Target: a defect formation energy of 5.227 eV, within 0.500 eV. Candidates: 12 point defects in crystals that contain nitrogen. Each is calculated with PBEsol in GPAW, one at a time.

The table below lists the outward shift of the neighbours of each candidate from earlier calculations.

| candidate | crystal structure | defect | mean outward shift of neighbours (Å) |
|---|---|---|---|
| ZrSi2Ge3N8 | R-3m | N vacancy (next to 1 Si), cell of 27 atoms | 0.013 |
| SiGe5N8 | I-4 | N vacancy (next to 2 Ge and 1 Si), cell of 27 atoms | −0.064 |
| Cu3N | ReO3 type | Cu vacancy, cell of 31 atoms | 0.012 |
| AlBN2 | P3m1 | B vacancy (site 2 of 2), −2% biaxial strain in the (0001) plane, cell of 31 atoms | 0.205 |
| ZrHfN2Cl2 | – | Hf vacancy, sheet, cell of 23 atoms | 0.119 |
| B2PN | P3m1 | P vacancy, cell of 35 atoms | −0.217 |
| Ge3Sn3N8 | P-6 | N vacancy (next to 2 Ge and 1 Sn), cell of 27 atoms | −0.146 |
| Si5GeN8 | Pm | N vacancy (site 2 of 8), cell of 27 atoms | −0.092 |
| Ca2IN | R-3m | I vacancy, cell of 27 atoms | −0.023 |
| Al2B3N5 | C2 | N vacancy (site 1 of 3), cell of 29 atoms | 0.048 |
| Ge2SiN4 | Cc | Si-on-Ge antisite (site 2 of 2), cell of 28 atoms | −0.094 |
| MgSiN2 | I-42d | Si vacancy, cell of 31 atoms | 0.333 |

For point defects in crystals that contain nitrogen, a larger outward shift of the neighbours mostly goes with a higher defect formation energy. The choice of candidate follows this.

1. A first calculation on the Hf vacancy in ZrHfN2Cl2 gives 12.411 eV.
2. Too high. Next is the N vacancy in Ge3Sn3N8, whose outward shift of the neighbours is smaller at −0.146 Å. The result is 1.626 eV.
3. Linear estimate: an outward shift of the neighbours of about −0.058 Å. Nearest candidate left: the N vacancy in SiGe5N8, with −0.064 Å. Result: 3.276 eV.
4. A linear estimate from the last two results gives an outward shift of the neighbours of about 0.033 Å. The closest remaining candidate is the N vacancy in Al2B3N5 (0.048 Å), which gives 5.269 eV.

This crystal is the one that was looked for.